Here the question was which of 12 crystals that contain tellurium reaches an elastic constant C33 of 101.8 GPa, to within 1.0 GPa. The candidates were done one after another with Stillinger-Weber in LAMMPS 22 Jul 2025.

From earlier calculations, the volume per atom of each candidate is already known:

| candidate | structure | volume per atom (Å³) |
|---|---|---|
| Cd4Te2SeS | R3m | 29.93 |
| Zn5TeSeS3 | R3m | 22.43 |
| ZnCd7Te4S4 | R3m | 28.20 |
| Cd2Hg2Te3Se | R3m | 32.34 |
| Hg6Te2Se3S | P3m1 | 29.31 |
| Cd3Hg3TeS5 | P3m1 | 26.31 |
| Zn6Te4SeS | P-4m2 | 25.98 |
| Zn3CdTe2Se2 | P-4m2 | 26.70 |
| Zn6Te5S | P31m | 26.76 |
| Zn6CdTe4Se3 | R3m | 26.51 |
| Cd3Hg3Te4Se2 | P3m1 | 31.67 |
| Hg2TeSe | R3m | 30.84 |

Among crystals that contain tellurium, a larger volume per atom has mostly gone with a lower elastic constant C33 in earlier results. I used that to guide the choice.

1. For the first run I took Cd4Te2SeS, and the result is 90.3 GPa.
2. This is less than the target, which points toward a smaller volume per atom. ZnCd7Te4S4, with 28.20 Å³, gives 98.9 GPa.
3. The last two results, joined by a straight line, reach the target at a volume per atom near 27.62 Å³. Zn6Te5S is the nearest remaining candidate, at 26.76 Å³, and comes out at 102.4 GPa.

This crystal is the answer, since its result is within the tolerance of the target.